# Density across a set of crystals that contain bromine

This section looks for a density of 5.017 g/cm³, to within 0.040 g/cm³, among 10 crystals that contain bromine. The density of each candidate is computed separately with optB88-vdW in CP2K 2026.2.

The table below gives the known mean atomic mass of every candidate.

| candidate | mean atomic mass (u) |
|---|---|
| CsGeI2Br (Pmmm) | 108 |
| BiBrO (P4/nmm) | 102 |
| BiSbBr6 (R3) | 101 |
| Cs2TeBrF6 (Fm-3m) | 59 |
| InSnPBr (R3m) | 86 |
| SnIBr (P3m1) | 109 |
| WMoBr4O4 (Pm) | 66 |
| NaBr (rock salt) | 51 |
| BaBrF (P4/nmm) | 79 |
| GeIBr (P3m1) | 93 |

Among crystals that contain bromine, a higher mean atomic mass has mostly gone with a higher density in earlier results, and the search uses this as a guide.

Starting with NaBr, the result is 3.212 g/cm³.

Being below the target, this calls for a higher mean atomic mass. InSnPBr, at 86 u, gives 5.040 g/cm³.

This result lies within the tolerance, so this crystal is the one looked for.